Which of 11 crystals that contain phosphorus has a mean nearest-neighbour distance of 2.243 Å, within 0.010 Å? Calculations with PET-MAD-S 1.6+D3(BJ) in UPET, one candidate at a time, can find out.

The mean atomic mass of every candidate is already known and is listed below.

| candidate | mean atomic mass (u) |
|---|---|
| In3As2P (P3m1) | 87.55 |
| InB5PN5 (Cm) | 22.49 |
| AsP5 (Cm) | 38.30 |
| ScInPN (R3m) | 51.19 |
| GaInSbP (Pmm2) | 84.32 |
| GaInP2 (P-4m2) | 61.62 |
| Ga3As2P (P6_3mc) | 65.00 |
| Al2Ga5As5P2 (R3m) | 59.94 |
| Al3SbAsP (Cm) | 51.43 |
| Al2Ga8Sb6AsP3 (P1) | 75.51 |
| Al2Ga3AsP4 (Cm) | 46.20 |

Among crystals that contain phosphorus, a higher mean atomic mass has mostly gone together with a larger mean nearest-neighbour distance in earlier results, and that pattern guides the search.

Starting with GaInSbP, the calculation gives 2.548 Å. Since the value is above the target, Ga3As2P follows, its mean atomic mass of 65.00 u being lower. It returns 2.395 Å. Joining the last two results with a straight line points to a mean atomic mass of roughly 45.81 u. That makes Al2Ga3AsP4, with 46.20 u, the next choice. It returns 2.361 Å. Too high, then. Next is AsP5, whose mean atomic mass of 38.30 u is lower, and it yields 2.242 Å. This is the crystal the search was looking for, found after four runs.